A crystal with a chosen mean nearest-neighbour distance among crystals that contain titanium

We search 13 crystals that contain titanium for one with a mean nearest-neighbour distance of 2.6144 Å within 0.0300 Å, calculating the mean nearest-neighbour distance with PBEsol in VASP 6.6.1 for one candidate at a time.

The table below lists the mean atomic mass of each candidate, which is known beforehand.

```
candidate           mean atomic mass (u)
TiPtSi2 (Pmmm)                      74.8
Zr2HfTiS8 (Amm2)                    55.4
HfTiSi2 (P2_1/m)                    70.6
TiGe2O6 (I4/mmm)                    32.1
HfTiFeNiO6 (R3)                     43.7
TiAg (CsCl type)                    77.9
Ti3Zn (Pmm2)                        52.2
ZrTiCoNiO6 (R3)                     35.3
HfTiMn2O6 (R3)                      43.2
SrTiFe2O6 (R3)                      34.3
Ti2NbPbO6 (P4/mmm)                  49.2
Ti3TaZn2Si2 (Cmcm)                  63.9
HfTi2SiO8 (P2/m)                    35.9
```

Among crystals that contain titanium, a higher mean atomic mass mostly goes with a larger mean nearest-neighbour distance in earlier results. We use this trend to choose the next candidate.

1. A first calculation for HfTiFeNiO6 gives 1.9640 Å.
2. The value falls short of the target, and we choose TiPtSi2, whose mean atomic mass is higher at 74.8 u. It gives 2.5945 Å.

The calculation for TiPtSi2 gives 2.5945 Å, which meets the target.